# Finding the biaxial strain in the (0001) plane at which CoPtSeO (R3m) reaches a given density

At which biaxial strain in the (0001) plane does the density of CoPtSeO (R3m) come to 10.475 g/cm³, within 0.020 g/cm³? This is found out here by a series of calculations with PBEsol, carried out in VASP. Runs are restricted to a fixed set of settings, namely -0.8, 0, +0.8 and +1.6 %.

At 0 %, the first run gives 10.711 g/cm³.

A value that is too high has been obtained. As stretching a crystal usually lowers its density, the next run is made at +1.6 %. This run yields 10.464 g/cm³.

The required accuracy has been reached, and the search is finished with two runs.

If the runs are interpolated, exactly 10.475 g/cm³ would be reached at about +1.529 %.